Among 14 crystals that contain scandium, one with a volume per atom within 0.3 Å³ of 16.3 Å³ is sought. Calculations with MACE-MPA-0 in MACE are run for one candidate at a time.

The mean atomic mass is already known for every candidate and is listed below.

\begin{tabular}{lr}
\hline
candidate & mean atomic mass (u) \\
\hline
Sc3Al2GaN6 (Pmm2) & 29 \\
La3ScAl2O9 (Cmmm) & 44 \\
ScAl3N4 (C2/m) & 23 \\
CaSc2NbO6 (R32) & 32 \\
YSc3Al2N6 (C2/m) & 30 \\
ScRh (CsCl type) & 74 \\
Li3ScMo2As2O14 (P-1) & 29 \\
YSc4AlN6 (Cm) & 32 \\
LuSc2BiO6 (R32) & 57 \\
ScIn2BN4 (C2/m) & 43 \\
ScFePd (Imma) & 69 \\
Sc2Nb2AlGa3Sb4 (Cm) & 83 \\
YScAl2O6 (Imm2) & 28 \\
SrSc4PbO8 (Amm2) & 43 \\
\hline
\end{tabular}

Within crystals that contain scandium, earlier results point to a larger volume per atom for those with a higher mean atomic mass, in most cases. This serves as a guide in the search.

1. Starting with YScAl2O6, the calculation gives 10.1 Å³.
2. Since the value is below the target, a candidate with a higher mean atomic mass is chosen: ScFePd, at 69 u. Its result is 16.2 Å³.

This is the crystal that was looked for, so the search ends here.